Goal: find the biaxial strain in the (001) plane at which TiO2 (I4_1/amd) has an in-plane stress of 4.17 GPa (±0.80 GPa). All runs used PBE in the unnamed plane-wave code. Runs are only available at -3, -1.5, +1.5 and +3 %.

First run at +3 %, result 7.93 GPa. More stretching needs more tensile stress. With the current value too high, that points to -1.5 %, and the run there gives -3.81 GPa. A straight line through the last two runs reaches the target at about +1.6 %. The nearest available setting is +1.5 %, which gives 3.96 GPa. That is within the tolerance, so the search stops here.